Which of 8 crystals of space group P-31m has a minimum direct gap of 9.241 eV, within 0.300 eV? We answer this by calculating the minimum direct gap of one candidate after another with G0W0@PBE in VASP. All structures used here were relaxed beforehand with PBEsol. Below, each candidate is listed with its known mean atomic mass.

```
candidate  mean atomic mass (u)
Li2ZrF6                    24.3
CaSb2O6                    42.2
Li2SnF6                    27.4
CdAs2O6                    39.8
Li2HfF6                    34.0
CaTa2O6                    55.3
HgAs2O6                    49.6
PbAs2O6                    50.3
```

For crystals of space group P-31m, earlier results indicate that the minimum direct gap is mostly smaller where the mean atomic mass is higher. This trend guides the search. Li2ZrF6 is calculated first and gives a minimum direct gap of 11.053 eV. Being above the target, the result calls for a higher mean atomic mass. The next candidate, Li2SnF6 at 27.4 u, gives 9.179 eV. The search is thus complete after two runs, with this crystal as the result.